## Search over strain along [010] under uniaxial stress for a wanted uniaxial stress in NiSi (Pnma)

For NiSi (Pnma), find the strain along [010] under uniaxial stress that gives a uniaxial stress of 0.8 GPa, within 0.1 GPa. Method PET-MAD-S 1.6, program UPET 0.3.1. Only -1, -0.5, +0.5 and +1 % are available as settings.

First run at −1 %: −0.7 GPa.

The result so far is too low, and more stretching needs more tensile stress. +0.5 % is therefore next and gives 0.4 GPa.

A straight line through the last two results points to about +1.05 %. +1 % is the nearest setting and gives 0.8 GPa.

That meets the target of 0.8 GPa within tolerance after three runs. Search complete.